A search over biaxial strain in the (0001) plane for the wanted mean nearest-neighbour distance of Si6SnC7 (R3m)

Take Si6SnC7 (R3m). We change its biaxial strain in the (0001) plane until the mean nearest-neighbour distance is 1.9071 Å, within 0.0006 Å. The calculations are PET-OMat-S, done in UPET. Nothing between the listed points is computed. The available settings are -2, -1, 0, +1 and +2 %.

The first run is at -1 %. It gives 1.9008 Å. Right now we are too low. From physics, stretching a crystal usually moves its atoms apart. So the next run should use 0 %. That run gives 1.9041 Å.

Use the last two points for a linear estimate. That gives about +0.9 %. The available setting nearest to it is +1 %, with 1.9069 Å. That result falls inside the tolerance. The search ends here, with three runs in total.